## Locating the strain along [1-100] under uniaxial stress at which Nb4AlC3 (P6_3/mmc) attains a given density

We sought the strain along [1-100] under uniaxial stress at which the density of Nb4AlC3 (P6_3/mmc) reaches 7.047 g/cm³ to within 0.005 g/cm³, using PBEsol calculations in VASP. Runs are available at -1.5, -0.75, 0, +0.75 and +1.5 % and at no other settings.

The search started at 0 %, where the value obtained was 7.098 g/cm³. It is known that stretching a crystal usually lowers its density. With the current value too high, the search moved to +0.75 %, where the result was 7.072 g/cm³.

From a linear estimate through the last two runs, the target should be reached at roughly +1.47 %. At +1.5 %, the closest accessible setting, the value was 7.046 g/cm³. The target is satisfied at +1.5 %, where the value is 7.046 g/cm³. This required three runs.